Using SIESTA 5.4.2 with revPBE, we search for the biaxial strain in the (001) plane that brings the band gap of ZrHf2S6 (C2/m) to 0.494 eV within 0.020 eV. Prior relaxation of the structures used PBE+D3(BJ). No setting other than -4.5, -3, -1.5 and 0 % can be sampled.

At 0 %, the initial calculation yields 0.801 eV.

The first run used a setting at one end of the available range and gave a value above the target, so only settings on one side remain. The next run, at −3 %, gives 0.534 eV.

The last step went in the right direction but not far enough, so −4.5 % is next. It gives 0.428 eV.

Neither −4.5 % nor −3 %, which are neighbours in the set of available settings, reaches the target of 0.494 eV within the tolerance, although their results lie on opposite sides of it. −3 % gives the closest value, 0.534 eV. A linear estimate places the target at roughly −3.6 %.